We wanted to find the biaxial strain in the (100) plane at which the density of SiGe2Sn (Cm) came to 4.84 g/cm³, within 0.01 g/cm³, and answered this with GFN1-xTB calculations in tblite. Calculations were limited to the settings -3, -2, -1 and 0 %.

We began at 0 % and obtained 4.78 g/cm³.

The result so far was too low. Since stretching a crystal usually lowers its density, the next run used -1 %, which gave 4.84 g/cm³. This fell within the tolerance, so the search was complete after two runs.